The aim was to find the thickness of a film with (11-20) faces at which the mean nearest-neighbour distance of Al2AsP (P3m1) came to 2.3691 Å, within 0.0020 Å. The runs used PBEsol in VASP. Only a fixed set of settings was available for the simulations: 3.9, 7.9, 11.8 and 15.7 Å.

Starting at 7.9 Å, the calculation returned 2.3587 Å. The first value was too low. Without knowing which way to move, we ran a second calculation at 3.9 Å, which gave 2.3299 Å. The change was in the wrong direction, so 11.8 Å was tried next and gave 2.3689 Å. The value was within the tolerance of the target, which ended the search after three runs.

All of these runs are collected in the following table, in the order they were carried out.

```json
[
  {"thickness (Å)": 7.9, "mean nearest-neighbour distance (Å)": 2.3587},
  {"thickness (Å)": 3.9, "mean nearest-neighbour distance (Å)": 2.3299},
  {"thickness (Å)": 11.8, "mean nearest-neighbour distance (Å)": 2.3689}
]
```